Among 10 crystals that contain phosphorus, we look for an elastic constant C44 of 138.8 GPa, within 3.0 GPa. One candidate at a time, LDA calculations in GPAW 26.7.0 give the elastic constant C44. We start from the mean nearest-neighbour distance of each candidate, which earlier calculations provide. These values appear in the table below.

| candidate | mean nearest-neighbour distance (Å) |
|---|---|
| RbMg4As2P (P4/mmm) | 2.7297 |
| Al2InP3 (P3m1) | 2.3731 |
| Al2AsP (R3m) | 2.3768 |
| AlIn2AsP2 (I-4m2) | 2.4618 |
| Co2P (antifluorite) | 2.1949 |
| Al2GaAs2P (I-4m2) | 2.4017 |
| BP (wurtzite) | 1.9404 |
| AlTlAsP (P3m1) | 2.4688 |
| GaBP2 (P-4m2) | 2.0956 |
| Ga4SbAs2P (P-42m) | 2.4298 |

Among crystals that contain phosphorus, a larger mean nearest-neighbour distance mostly goes with a lower elastic constant C44, according to earlier results. This guides which candidate we try.

The first candidate is Al2InP3, and its elastic constant C44 comes out as 36.9 GPa. Too low, so we pick BP, with a smaller mean nearest-neighbour distance of 1.9404 Å, and get 137.9 GPa. So this crystal is the one we look for, found after two runs.